# On the biaxial strain in the (110) plane needed for a given band gap in GeC (zinc blende)

The question here is the biaxial strain in the (110) plane at which GeC (zinc blende) attains a band gap of 2.227 eV, within 0.010 eV, and it is answered by calculations with HSE06@PBE in GPAW. Structural relaxation preceded these calculations and was done with PBEsol. Runs could be performed at -2.25, -1.5, -0.75 and 0 % and at no other settings.

The first run, at 0 %, gives 2.403 eV.

With the first run placed at the extreme end of the range and its result too high, the search could only move in one direction. −0.75 % was therefore tried next, giving 2.331 eV.

On a straight line through the two latest results, the target falls at about −1.83 %, and the run at −1.5 %, the nearest available setting, gives 2.231 eV.

The result falls within the tolerance, which concluded the search.

In the table that follows, the runs discussed above are given in chronological order.

| strain (%) | band gap (eV) |
|---|---|
| 0 | 2.403 |
| −0.75 | 2.331 |
| −1.5 | 2.231 |